# Which biaxial strain in the (100) plane gives Ga3InN4 (Cm) the band gap we want?

At which biaxial strain in the (100) plane does the band gap of Ga3InN4 (Cm) reach 1.98 eV, to within 0.01 eV? Calculations with HSE06@PBE in GPAW 26.7.0 can answer that. Before these calculations, the crystal structures had been relaxed with PBE. The search is confined to -1, -0.5, 0, +0.5 and +1 %, as these are the only settings at which runs can be made.

To begin with, a calculation at 0 % yields 1.94 eV. The value is below the target. With a single point the direction is unclear, so the next run is at +0.5 %, giving 1.92 eV. By a linear estimate from the last two runs, the target lies near −1.00 %. The run at −1 %, the nearest setting available, gives 1.98 eV. That meets the target within the tolerance, so no further runs are needed.